**Pressure needed for the target lattice parameter a of Si5Ge2C3 (R3m)**

The task is to find the pressure giving Si5Ge2C3 (R3m) a lattice parameter a of 3.0276 Å, to within 0.0030 Å. Runs are done with PBEsol in VASP 6.6.1. Calculations can be run at 0, 2.5, 5 and 10 GPa and at no other settings.

The first run, at 0 GPa, gives 3.0441 Å. So far the result is too high, and pressure usually shortens the lattice parameters. The search therefore moves to 2.5 GPa, giving 3.0259 Å. This is close enough to the target, and the search ends after two runs.